Tuning the minimum direct gap of LaYScAlO6 (R3) by strain along [11-20] under uniaxial stress

At which strain along [11-20] under uniaxial stress does the minimum direct gap of LaYScAlO6 (R3) reach 4.454 eV, within 0.005 eV? LDA calculations in CP2K 2026.2 answer this. Calculations are available only at -1.5, -1, -0.5 and 0 %.

Starting at 0 %, the run gives 4.389 eV. A value below the target at the end of the range leaves only one direction open. The run with -1 % comes next and gives 4.452 eV. This satisfies the tolerance. No more settings are tried.